The question was which of 12 crystals that contain tellurium had a density of 7.747 g/cm³, within 0.100 g/cm³. The density was calculated for one candidate at a time with r2SCAN+rVV10 in the unnamed code.

The search made use of the mean atomic mass, known for every candidate, as listed in the following table.

| candidate | structure | mean atomic mass (u) |
|---|---|---|
| Pb3TeS2 | I4/mmm | 135.55 |
| SnTe | rock salt | 123.16 |
| GeBiSbTe4 | R3m | 130.54 |
| Ga2TeSe2 | R3m | 85.00 |
| Ti4Te3Se3S2 | P3m1 | 72.94 |
| MoSnTe4 | P3m1 | 120.84 |
| TeH5C5N3 | P-1 | 16.77 |
| GeTe | rock salt | 100.11 |
| MgCdTe2 | Cm | 97.98 |
| MoTe2 | P6_3/mmc | 117.05 |
| Pb2Bi2Te5 | P-3m1 | 163.37 |
| InBi2SbTe4S2 | Pm | 122.91 |

Previous results for crystals that contain tellurium indicated that the mean atomic mass and the density mostly rose together, with a higher mean atomic mass usually meaning a higher density. This informed the selection.

The calculation for MgCdTe2, the first candidate, gave 4.783 g/cm³.

As the result lay below the target, Pb3TeS2 was taken next for its higher mean atomic mass of 135.55 u, and it gave 7.744 g/cm³.

With this result the crystal being looked for had been found, after two runs.